I tried to determine the biaxial strain in the (100) plane at which NiAg5Sn2 (Pm) reaches a volume per atom of 17.27 Å³, allowing a deviation of 0.03 Å³. All runs were done with PBEsol in VASP 6.6.1. Only 0, +1.2, +2.4 and +3.6 % could be used as settings in my runs.

I started at 0 % and got 17.16 Å³. The value so far was too low. Since stretching a crystal usually gives it more volume, I moved to +2.4 %, which gave 17.52 Å³.

From a linear estimate based on the last two runs, the target should be at about +0.7 %. I ran the closest available setting, +1.2 %, and got 17.33 Å³. So the search ended here. The settings 0 % and +1.2 % are next to each other, and their results bracket 17.27 Å³ without either being close enough. I report +1.2 % as the closest, with 17.33 Å³. Drawing a straight line between the two results, I estimate that the target would be reached at about +0.8 %.